## Finding a crystal with the right effective electron mass among crystals of space group P-3m1

We have 15 crystals of space group P-3m1 and want the one whose effective electron mass is 0.779 mₑ, within 0.030 mₑ. Each candidate gets its own r2SCAN calculation in the unnamed code, one after another. To start with, this is the minimum direct gap of each candidate from earlier calculations:

```
candidate   minimum direct gap (eV)
LaAl2BiO6                       3.0
Ba3SrNb2O9                      3.5
ScGaCu2O4                       2.1
Ba2CaZr3O9                      4.0
SrCa2As2                        2.3
HfSiO4                          4.4
TiSiO4                          3.8
Lu2O3                           4.5
LaLu2BiO6                       2.3
YSc2N3                          1.1
LuGa2InO6                       2.5
InAlN2                          1.9
HgPb2SeS2                       0.9
La2YAl3O9                       4.0
Ba3HfSn2O9                      3.6
```

For crystals of space group P-3m1, earlier results show that the minimum direct gap and the effective electron mass mostly rise together, with a larger minimum direct gap going along with a larger effective electron mass, and that guides the search.

The first calculation is for SrCa2As2, and the result is 0.713 mₑ.

Since that is too low, LuGa2InO6, with a larger minimum direct gap of 2.5 eV, is next. Result: 0.294 mₑ.

For LuGa2InO6 the rule of thumb fails, and the result drifts away from the target. So the minimum direct gap isn't everything, and we carry on. We're below the target, so we pick HfSiO4, whose minimum direct gap of 4.4 eV is larger. That gives 0.796 mₑ.

So the search stops here, since this crystal is the one we were after, found after three runs.